**Screening of crystals that contain mercury for a target formation energy**

For 12 crystals that contain mercury, the formation energy is computed one by one with SOGGA using VASP, until a value of −0.2560 eV/atom within 0.0100 eV/atom is found.

For each candidate, the volume per atom from earlier calculations is given in the table below.

| candidate | structure | volume per atom (Å³) |
|---|---|---|
| Hg2SeS | Cm | 26.866 |
| CdCu4HgSn2Te8 | Amm2 | 29.121 |
| Cu2HgSiO4 | Pmn2_1 | 11.713 |
| Cu2HgSnSe2S2 | Fmm2 | 22.180 |
| Cu2HgSnSeS3 | Cm | 21.364 |
| Cu2HgSnSe3S | Cm | 23.015 |
| MgHg2PbTe4 | R3m | 36.483 |
| ZnHg2PbTe4 | R3m | 34.815 |
| Zr4Ti4Ag3Hg | I4mm | 18.621 |
| Cu2HgSnSe4 | I-42m | 23.889 |
| Cu2HgPbTe4 | I-42m | 29.877 |
| Cu2HgSiTe4 | Pmn2_1 | 26.952 |

Among crystals that contain mercury, those with a larger volume per atom have mostly been found to have a higher formation energy as well. The choice is guided accordingly. For MgHg2PbTe4, the first candidate, a formation energy of −0.2333 eV/atom is calculated. As the value lies above the target, ZnHg2PbTe4 is selected, having a smaller volume per atom of 34.815 Å³. It gives −0.1245 eV/atom. The result for ZnHg2PbTe4 moved away from the target, contrary to the rule of thumb, so the volume per atom is evidently not the only factor. The search is continued. As the value lies above the target, Cu2HgPbTe4 is selected, having a smaller volume per atom of 29.877 Å³. It gives −0.0325 eV/atom. Contrary to the rule of thumb, the result for Cu2HgPbTe4 moved away from the target. The volume per atom is therefore not a sufficient guide, and the search is continued. Since the result is too high, a smaller volume per atom is required. The candidate Cu2HgSnSe4 (23.889 Å³) gives −0.2349 eV/atom. A straight line through the last two results puts the target at a volume per atom of about 23.265 Å³. Of the remaining candidates, Cu2HgSnSe3S comes nearest (23.015 Å³) and gives −0.2541 eV/atom. The target, −0.2560 eV/atom, is met by this crystal, which is therefore the one sought.